We determine, through calculations with rigid-ion Morse in LAMMPS 22 Jul 2025, the pressure at which the lattice parameter a of SrSnO3 (cubic perovskite) equals 4.0463 Å within 0.0040 Å. Runs were possible at 0, 2.5, 5 and 10 GPa and at no other settings, which limits the question to these points.

Starting at 0 GPa, the calculation returns 4.0679 Å. The value so far was too high. Because pressure usually shortens the lattice parameters, the next run used 5 GPa, which gave 4.0275 Å. Drawing a straight line through the last two results places the target near 2.7 GPa. The run at 2.5 GPa, the nearest possible setting, gives 4.0469 Å. The value is therefore acceptable, and the search concludes after three runs in total.